For MgAg6Cl8 (Fm-3m), we search for the biaxial strain in the (110) plane that gives a strain normal to the plane of 2.5 % within 0.2 %, using PET-OMAD-S in UPET. Runs exist only at the following settings: -1.6, -0.8, +0.8 and +1.6 %.

At +1.6 %, the first calculation yields -2.1 %.

So far the result is too low. Because a crystal that is stretched in a plane usually gets thinner across it, the next run uses +0.8 % and obtains -1.1 %.

The last two runs, joined by a straight line, point to about -2.08 %. The closest available setting, -1.6 %, gives 2.4 %.

With this result inside the tolerance, the search is complete.